# Adjusting the biaxial strain in the (010) plane until Cd4SiGeO8 (P2/m) has the wanted band gap

I search for the biaxial strain in the (010) plane that gives Cd4SiGeO8 (P2/m) a band gap of 2.101 eV, within 0.030 eV. The runs use evGW0@r2SCAN in VASP. The geometries are those relaxed with HSE06, a separate step with another method. The available runs cover 0, +0.8, +1.6 and +2.4 %, with nothing in between.

The first run, at 0 %, gives 2.277 eV.

The first run was made at an extreme of the available settings, and the value obtained was too high. Only the settings on one side therefore remain, and +1.6 % is taken next. It gives 1.939 eV.

A straight line through the last two runs reaches the target at about +0.83 %. The nearest setting available is +0.8 %, and it gives 2.115 eV.

This meets the target 2.101 eV within the tolerance, so no further runs are needed.